Among 9 crystals of two elements, one with a band gap of 4.56 eV, within 0.20 eV, was sought. Each candidate was calculated in turn with r2SCAN in GPAW 26.7.0.

Values of the volume per atom were available from earlier calculations for all candidates. They are collected in the table below.

```
candidate     structure  volume per atom (Å³)
CaO           rock salt                13.886
KCl           rock salt                31.152
K2S        antifluorite                33.959
CsBr          CsCl type                40.468
KBr           rock salt                35.937
NaI           rock salt                33.899
KI            rock salt                44.092
Mg2Ge      antifluorite                21.621
BP          zinc blende                11.682
```

Among crystals of two elements, a larger volume per atom mostly went with a larger band gap in earlier results, and the search made use of this.

The first candidate was BP, with a band gap of 1.42 eV. The value fell short of the target, so the search moved to a larger volume per atom, taking NaI (33.899 Å³). It gave 4.44 eV. With this, the crystal matching 4.56 eV had been found, after two runs.